# Finding the pressure that gives ScInN2 (R-3m) the wanted isotopically pure lattice thermal conductivity at 300 K

The question here is at which pressure the isotopically pure lattice thermal conductivity at 300 K of ScInN2 (R-3m) reaches 17.17 W/(m K), within 0.40 W/(m K). I answer it with calculations using PET-MAD-S 1.6 in UPET. The calculations can be set up at 0, 2, 4 and 8 GPa, and at no other settings.

At 0 GPa the result is 15.52 W/(m K).

The starting point was the extreme setting, and the value it produced was too low. Because no setting lies further out, the remaining candidates are all on one side. Running 2 GPa gives 17.21 W/(m K).

That is close enough to the target of 17.17 W/(m K), and the search stops after two runs.